Among 14 films with (11-20) faces, which has an electron affinity of 2.36 eV, within 0.08 eV? We calculate the electron affinity for one candidate after another with PBEsol in VASP.

The table lists the band gap of every candidate, taken from earlier calculations.

```
candidate,crystal structure,film,band gap (eV)
CdZnS2(11-20),P3m1,9.8 Å,2.0
TiO2(11-20),P6_222,6.7 Å,2.7
Hg2TeSe(11-20),R3m,6.7 Å,0.7
MgCd3Te4(11-20),R3m,9.2 Å,1.7
MnHgTeSe(11-20),P3m1,4.4 Å,0.6
GaBSb2(11-20),P3m1,4.0 Å,0.8
LiGaS2(11-20),–,"8 Å, S at the surface",2.1
MgZn2Se3(11-20),P3m1,8.1 Å,2.1
Ga4Sb2AsP(11-20),–,"8 Å, P at the surface",0.8
Ga2SbAs(11-20),R3m,4.2 Å,1.2
LaCuO2(11-20),R-3m,7.6 Å,2.1
BaSrI2F2(11-20),R-3m,8.5 Å,3.3
AlIn4As2P3(11-20),R3m,4.2 Å,1.7
Pb5Se2S3(11-20),R-3m,8.5 Å,1.2
```

Among films with (11-20) faces, a larger band gap mostly goes with a smaller electron affinity, according to earlier results. The search uses this rule. The first candidate is LiGaS2(11-20). Its electron affinity comes out as 3.99 eV. The result exceeds the target. We therefore choose BaSrI2F2(11-20), whose band gap is larger (3.3 eV), and obtain 2.39 eV. BaSrI2F2(11-20) meets the target with 2.39 eV. The search took two runs.